To find out which strain along [001] under uniaxial stress gives Si8Ge3C5 (Cm) a transverse strain of −0.29 %, within 0.07 %, we carry out a series of PBEsol calculations in VASP 6.6.1. Calculations are available only at the following settings: -2.4, -1.2, +1.2 and +2.4 %.

The first run, at −2.4 %, gives 0.77 %. The value so far is too high. Since a crystal that is stretched in one direction usually shrinks across it, the next setting to try is +1.2 %, which gives −0.33 %. Since this agrees with −0.29 % within the tolerance, the search is complete after two runs. If exactly −0.29 % is wanted, interpolation between the runs suggests about +1.07 %.